The task is to find which of 10 crystals of space group Cm has a band gap of 1.489 eV, within 0.050 eV. The band gap is calculated one candidate at a time with HSE06@PBE in GPAW. Before these calculations, the structures were relaxed with r2SCAN+D3(BJ), which is a different method from the one used for the values here. What we did know from the start is the mean atomic mass of each crystal:

| candidate | mean atomic mass (u) |
|---|---|
| Be2IBr3 | 64.1 |
| Sn3Se5S | 87.0 |
| BiSb3Te3S3 | 105.3 |
| Pt2Sn2SeS7 | 77.6 |
| In4TeSe2S | 97.1 |
| Mo4TeSe7 | 88.7 |
| In4TeSeS2 | 91.2 |
| Ga6Te2Se3S | 78.5 |
| ZrHfSe2S2 | 82.0 |
| Sb4Te3Se3 | 110.7 |

Earlier results for crystals of space group Cm show that those with a higher mean atomic mass mostly have a smaller band gap. That gives a sensible way to choose which candidate to try. The search begins with Sb4Te3Se3. Its band gap is 0.224 eV. This is less than the target, which points toward a lower mean atomic mass. In4TeSe2S, with 97.1 u, gives 1.006 eV. Drawing a straight line through the last two points, the target should lie near a mean atomic mass of 88.7 u. The closest remaining candidate is Mo4TeSe7 at 88.7 u, which gives 1.218 eV. A linear estimate from the last two runs gives a mean atomic mass of roughly 78.0 u. The nearest crystal still available is Pt2Sn2SeS7 (77.6 u), with a result of 1.625 eV. The last two results, joined by a straight line, reach the target at a mean atomic mass near 81.3 u. ZrHfSe2S2 is the nearest remaining candidate, at 82.0 u, and comes out at 1.492 eV. This is close enough to the target of 1.489 eV, so the search ends here, after five runs.